I want to know at what share of P replaced by As the formation energy of MoP2 (C2/m) comes to -0.62 eV/atom, within 0.01 eV/atom, and I determine this from PBEsol calculations run in GPAW. I can run the calculation at 0, 25, 50, 75 and 100 % and at no other setting.

A first calculation at 25 % yields -0.51 eV/atom.

The result lies above the target. To see which way the value moves, I made a second run at 0 %. It comes out at -0.62 eV/atom.

This is close enough to the target of -0.62 eV/atom, and the search ends after two runs.